This search asks which of 11 crystals that contain copper reaches a formation energy of -2.5634 eV/atom, within 0.1000 eV/atom. We use PBE in the unnamed plane-wave code and calculate one candidate at a time.

To guide the search, we can use the mean atomic mass of each candidate, which is already known and given in the table.

| candidate | structure | mean atomic mass (u) |
|---|---|---|
| Al7Cu4Ir | Pmmm | 53 |
| TiAlCu2 | P4mm | 50 |
| CdCuF4 | I4/mcm | 42 |
| FeCu4 | R-3m | 62 |
| Ni2CuSb | Heusler | 76 |
| Sc2Al3CuO8 | P1 | 26 |
| ZnGaCu2 | P4/mmm | 66 |
| CrAlCuSb | P2_1 | 66 |
| Ni2Cu5 | R-3m | 62 |
| MnCuSb | I-4m2 | 80 |
| CoCuAuPt | Pmm2 | 129 |

Earlier results for crystals that contain copper show that those with a higher mean atomic mass mostly have a higher formation energy. We used this to guide our choice of candidates.

We begin the search with ZnGaCu2 and obtain a formation energy of -0.0638 eV/atom.

The result is above the target. Following the rule of thumb, we turn to a lower mean atomic mass and try CdCuF4 (42 u), which gives -1.8462 eV/atom.

From a linear estimate based on the last two results, a mean atomic mass of about 32 u should reach the target. The best match left is Sc2Al3CuO8, at 26 u, which gives -2.8175 eV/atom.

In all, three runs were made. Read together with the rule behind the search, their results put the mean atomic mass of the wanted crystal between 26 u and 42 u. No remaining candidate has a mean atomic mass in that range, so the search ends without a result. The closest was Sc2Al3CuO8, at -2.8175 eV/atom.